The aim is to find the thickness of a film with (001) faces at which the mean nearest-neighbour distance of NiCu (C2/m) reaches 2.4008 Å, within 0.0010 Å. This is determined by calculations with LDA in VASP. Runs can be performed at 4.2, 8.4, 12.6 and 16.8 Å, and at no other setting.

The first run, at 4.2 Å, gives 2.3864 Å. The first run used the extreme setting at one end of the available range, and its value was already too low. Only settings on one side of it could therefore raise the value, and the next run used 8.4 Å, which gave 2.4003 Å. This meets the target within the tolerance. In total, two runs were needed.